# Finding a crystal with a wanted mean nearest-neighbour distance among crystals of space group Cm that contain antimony

Here we look for a crystal with a mean nearest-neighbour distance of 2.9443 Å, within 0.0200 Å, among 12 crystals of space group Cm that contain antimony. One candidate at a time is calculated with PET-MAD-S 1.6+D3(BJ) using UPET. As a starting point, the known mean atomic mass of every candidate is listed in the table below.

| candidate | mean atomic mass (u) |
|---|---|
| Al3Ga3Sb2As3P | 65.8 |
| Ga3In3Sb2N4 | 71.1 |
| Al6Sb3AsP2 | 55.3 |
| Ga4SbAs2P | 72.7 |
| BiSb3Te3Se3 | 119.4 |
| AlGa2Sb3 | 88.6 |
| AlGa4Sb3As2 | 82.1 |
| BiSb3Te2Se4 | 114.5 |
| InBiSb4Te9 | 130.6 |
| Ga2InSb3 | 103.3 |
| GaIn5Sb4P2 | 99.4 |
| Bi3SbTe6 | 151.4 |

Earlier results for crystals of space group Cm that contain antimony show that those with a higher mean atomic mass mostly have a larger mean nearest-neighbour distance. We can use this to guide the choice.

First on the list is BiSb3Te2Se4, which gives a mean nearest-neighbour distance of 2.8463 Å. That falls short, so the next candidate is BiSb3Te3Se3, with a higher mean atomic mass of 119.4 u. Its result is 2.8594 Å. This is too low, so a crystal with a higher mean atomic mass is taken next: InBiSb4Te9, with 130.6 u. It gives 2.9933 Å. So far the search has not found a match. From the results and the rule that guided the search, the crystal we want should have a mean atomic mass between 119.4 u and 130.6 u, yet none of the remaining candidates falls in that range. The closest result came from InBiSb4Te9, with 2.9933 Å.